Here the task is to find the biaxial strain in the (010) plane that brings the density of TaNbAsP (Imm2) to 9.99 g/cm³, with a tolerance of 0.03 g/cm³. The runs are done with PBEsol in VASP 6.6.1. Runs are possible at -3, -1.5, 0, +1.5 and +3 %, and at no other settings.

To start, I take 0 % and get 9.66 g/cm³. So far the result is too low, and I know that stretching a crystal usually lowers its density. That points me to −1.5 %. It gives 9.82 g/cm³. From a straight line through the two latest points I estimate about −3.1 %. So I run at −3 %, the nearest setting available, and find 9.97 g/cm³. That meets the target 9.99 g/cm³ within the tolerance, and I stop.